The question is which of 9 crystals of three elements has a maximum zone-centre phonon frequency without LO shift of 219 cm⁻¹, within 10 cm⁻¹. I calculated the maximum zone-centre phonon frequency without LO shift one candidate at a time with rVV10 in the unnamed plane-wave code.

For each candidate I already had the mean atomic mass, shown in this table.

| candidate | structure | mean atomic mass (u) |
|---|---|---|
| NbSnS4 | P-6m2 | 56.64 |
| BaSnO2 | Cmc2_1 | 72.01 |
| Cu2SnCl6 | R-3 | 50.94 |
| IrOsTe4 | P2/m | 148.81 |
| Sc2SnTe4 | R-3m | 102.72 |
| HSeC2 | C2/c | 26.00 |
| TiNbSe | P4/nmm | 73.25 |
| ZrNb3S8 | P-3m1 | 52.20 |
| SnBr2F2 | Cmmm | 63.30 |

Earlier results for crystals of three elements suggest that the maximum zone-centre phonon frequency without LO shift is mostly lower when the mean atomic mass is higher. That guided my choice.

For BaSnO2, my first candidate, the maximum zone-centre phonon frequency without LO shift is 537 cm⁻¹. Since the value is too high, the next choice is TiNbSe, whose mean atomic mass is higher at 73.25 u. The result is 246 cm⁻¹. With the value too high, the next candidate is Sc2SnTe4, with a higher mean atomic mass (102.72 u). It yields 225 cm⁻¹. That matches 219 cm⁻¹, so this is the crystal I was after, found in three runs.